The question is what pressure brings the density of La2InAgSb4 (P-4m2) to 7.48 g/cm³, give or take 0.04 g/cm³. It is settled by PBE calculations in VASP. Runs are possible only at 0, 1.5, 3 and 6 GPa.

Starting at 0 GPa, the value comes out at 7.28 g/cm³. So far the result is too low. It is known that pressure raises the density. The search therefore moves to 3 GPa, which gives 7.70 g/cm³.

The last two runs, joined by a straight line, point to about 1.4 GPa. The run is made at 1.5 GPa, the nearest setting, and gives 7.50 g/cm³. This is close enough, and the search ends.